Here the question is at which biaxial strain in the (0001) plane the density of B6PN5 (R3) comes to 3.605 g/cm³ (within 0.010 g/cm³). Calculations with PBEsol in Quantum ESPRESSO provide the answer. Runs are available at -3.6, -2.4, -1.2 and 0 % and at no other settings.

The first run, at 0 %, gives 3.376 g/cm³. The value so far is too low. Since stretching a crystal usually lowers its density, the next run moved to −1.2 %, which gave 3.449 g/cm³. Following a straight line through the two most recent runs, we expect the target around −3.8 %. At −3.6 %, the nearest available setting, we obtain 3.608 g/cm³. This is close enough to 3.605 g/cm³ to satisfy the tolerance, and the search stops at this point.